Adjusting pressure to reach a set density for LiCd2Ge (F-43m)

At which pressure does the density of LiCd2Ge (F-43m) come to 6.812 g/cm³, within 0.020 g/cm³? This is determined by calculations with r2SCAN in VASP. Runs can only be made at the following settings: 0, 1.5, 3 and 4.5 GPa.

Run 1 at 1.5 GPa: 6.659 g/cm³.

The result so far is too low, and pressure raises the density. On that basis the search continues with 4.5 GPa, which returns 6.956 g/cm³.

A straight line through the last two runs reaches the target at about 3.0 GPa. The nearest available setting, 3 GPa, gives 6.815 g/cm³.

This agrees with the target within tolerance, which ends the search.